The aim is to find the biaxial strain in the (001) plane at which the in-plane stress of InP (zinc blende) reaches -0.835 GPa, within 0.200 GPa. Calculations with LDA in SIESTA are used to answer this. Because the runs were restricted to -2, -1, +1 and +2 %, intermediate settings are not considered here.

A first calculation is made at -2 % and gives -1.956 GPa.
It is known that more stretching needs more tensile stress. With the current value too low, the search therefore continues at +1 %, where the result is 0.896 GPa.
Drawing a straight line through the two most recent results puts the target near -0.8 %. The closest setting that can be used, -1 %, yields -0.950 GPa.
The result is close enough to the target value of -0.835 GPa, so the search ends after three runs.